### Tuning the volume per atom of HfTe2 (CdI2 type) by share of Hf replaced by Nb

This memo reports a search for the share of Hf replaced by Nb at which HfTe2 (CdI2 type) has a volume per atom of 27.64 Å³, to within 0.20 Å³. All runs use r2SCAN+D3(BJ) in GPAW 26.7.0. Runs are available only at 0, 33.3, 66.7 and 100 %.

The first run, at 100 %, gives 26.56 Å³.

Too low at the extreme setting means every candidate left lies on one side of it. The next run uses 66.7 % and returns 27.56 Å³.

Since this is within tolerance, the search ends after two runs.